I wanted to find the pressure at which Cd2Sn2TeS3 (Pmmm) has a lattice parameter a of 3.989 Å, give or take 0.004 Å, and used SevenNet-l3i5 in SevenNet to get there. Runs are only possible at 0, 1, 2, 3 and 4 GPa, so I'll stick to those.

First I tried 0 GPa. That gives 4.071 Å. At this point the value is too high. Since pressure usually shortens the lattice parameters, I moved to 2 GPa, which gave 4.029 Å. A straight line through the last two runs reaches the target at about 3.9 GPa. The nearest setting I can use is 4 GPa, which gives 3.991 Å. That meets the target within the tolerance, after three runs.